The density of Ti4FeS8 (C2/m) is to be brought to 3.90 g/cm³, within 0.02 g/cm³, by choosing the pressure. r2SCAN calculations in VASP 6.6.1 are used. Runs can be made at 0, 2.5, 5 and 10 GPa only.

A first calculation at 0 GPa yields 3.79 g/cm³.

The last result was too low. In general, pressure raises the density. This led to 2.5 GPa as the next setting, with a result of 3.90 g/cm³. The value is within the tolerance of the target, so the search stopped.